### Strain along [001] under uniaxial stress needed to reach a target volume per atom in KCoF3 (P4/mmm)

At which strain along [001] under uniaxial stress does the volume per atom of KCoF3 (P4/mmm) reach 13.85 Å³, within 0.01 Å³? This is answered here by calculations with SevenNet-l3i5 in SevenNet. Keep in mind that runs exist only for -0.75, 0, +0.75 and +1.5 %, so the answer must be one of these settings.

At 0 %, the starting point, the result is 13.72 Å³.
The value so far is too low. Since stretching a crystal usually gives it more volume, the next setting to try is +1.5 %, which gives 13.85 Å³.
That result is close enough to the target of 13.85 Å³, and no further runs are needed.